### Identifying a crystal with a required effective electron mass among crystals of space group R3m

We sought, among 9 crystals of space group R3m, a crystal with an effective electron mass of 0.43 mₑ, within 0.01 mₑ. The effective electron mass was calculated for one candidate at a time with BLYP in SIESTA 5.4.2. The crystal structures had previously been relaxed with PBEsol.

For reference, the values of band gap obtained in earlier calculations are summarised below for all candidates.

| candidate | band gap (eV) |
|---|---|
| MgScGaO4 | 3.4 |
| SiC | 2.3 |
| YSc3Ga3N7 | 0.6 |
| Ti2NiPtGe2 | 0.9 |
| AlB3P2N2 | 1.1 |
| MgZnAlGa3O8 | 3.3 |
| AlB4As4N | 1.1 |
| YSc3In3N7 | 0.9 |
| ScZnGaO4 | 2.6 |

For crystals of space group R3m, earlier calculations indicate that the effective electron mass is mostly smaller where the band gap is larger. This relation informed the order in which candidates were examined. Starting with YSc3In3N7, the calculated effective electron mass is 0.50 mₑ. As the result exceeds the target, we turned to AlB3P2N2, whose band gap is larger (1.1 eV). The calculated value is 0.43 mₑ. This crystal meets the requirement, and no further candidates were examined.